### Choice of biaxial strain in the (0001) plane for a set maximum zone-centre phonon frequency without LO shift of AlN (wurtzite)

This entry seeks the biaxial strain in the (0001) plane at which AlN (wurtzite) has a maximum zone-centre phonon frequency without LO shift of 702 cm⁻¹. A deviation of 1 cm⁻¹ is accepted. The runs use PBE in VASP 6.6.1. The permitted settings are -1.5, -0.75, 0, +0.75 and +1.5 %. Runs at other settings are not possible.

Starting at -1.5 % gives a value of 720 cm⁻¹.

The first setting tried was the outermost one available. The value it produced was too high. Only one direction is left open. The next run uses -0.75 % and returns 714 cm⁻¹.

A linear estimate from the last two runs puts the target near +0.75 %. The run is made at +0.75 %, the closest setting. The result is 702 cm⁻¹.

This is close enough to the target. No further runs are needed.

Table of runs, in order of calculation:

```
strain (%)	max. phonon at Γ, no LO shift (cm⁻¹)
-1.5	720
-0.75	714
0.75	702
```